So here's the problem: for Ba2TiSnO6 (P4/mmm), what biaxial strain in the (001) plane gives a minimum direct gap of 2.523 eV, to within 0.030 eV? We'll work it out with PBE calculations in GPAW. We can only run the calculation at a fixed set of settings, namely 0, +1.5, +3 and +4.5 %.

The first run, at 0 %, gives 2.696 eV. So the opening run was at the edge of the range, and it gave too high a value. There is no room to go further out, which means every remaining candidate is on one side. We take +1.5 % next and get 2.522 eV. That meets the target of 2.523 eV within the tolerance. The search took two runs in total.